Search over pressure for the target minimum direct gap of SnSeS (P3m1)

The goal is the pressure that brings the minimum direct gap of SnSeS (P3m1) to 0.90 eV, with a tolerance of 0.01 eV. The runs use LDA in CP2K 2026.2. The available runs cover 0, 0.5, 1 and 1.5 GPa and no other settings.

A first run at 0 GPa returns 0.95 eV. Because the first run already sits at an extreme setting and its value is too high, the search can only move in one direction. The next run takes 0.5 GPa and yields 0.90 eV. This lies within the tolerance of the target, so the search ends here.